# A search of crystals of four elements by mean nearest-neighbour distance

Among 10 crystals of four elements, one with a mean nearest-neighbour distance of 2.169 Å is wanted. Results within 0.020 Å count as a match. The mean nearest-neighbour distance comes from r2SCAN calculations in VASP 6.6.1, done for one candidate after another. The mean atomic mass is already known for every candidate. It is listed in the table below.

```
candidate,mean atomic mass (u)
WMoSiGe (Pmm2),95.13
Ga4Si2SeS (I-4),55.76
MgSnSeC (Pmm2),58.50
HfTi2MoC4 (P2/m),52.28
SrAl2PbO6 (I-42m),44.48
Sr2HfTiO6 (Fm-3m),49.76
NbW3C2N2 (Pmm2),87.06
PtGe2Te2Se (Imm2),112.42
SiGe2Sn3N6 (C2/m),51.13
Li2CdSnS4 (Pmn2_1),46.66
```

Earlier results for crystals of four elements show a trend. Those with a higher mean atomic mass mostly have a larger mean nearest-neighbour distance. We use this to guide the choice. I started with WMoSiGe. The calculation gives 2.529 Å. The value lies above the target. A crystal with a lower mean atomic mass is therefore next. This is SiGe2Sn3N6, at 51.13 u. The result is 1.993 Å. Following a linear estimate, the target should lie at a mean atomic mass of about 65.58 u. No remaining crystal is closer to this than MgSnSeC, at 58.50 u. Its result is 2.272 Å. The last two results define a straight line. On this line, the target lies at a mean atomic mass of about 55.78 u. The next candidate is Ga4Si2SeS, with 55.76 u. It gives 2.406 Å. The result for Ga4Si2SeS moved away from the target, against the rule of thumb. So the mean atomic mass is not all that counts. The search continues. Since the value is too high, the search moves to a lower mean atomic mass. The next candidate is HfTi2MoC4, with 52.28 u. It gives 2.183 Å. HfTi2MoC4 meets the target with 2.183 Å. This took five runs.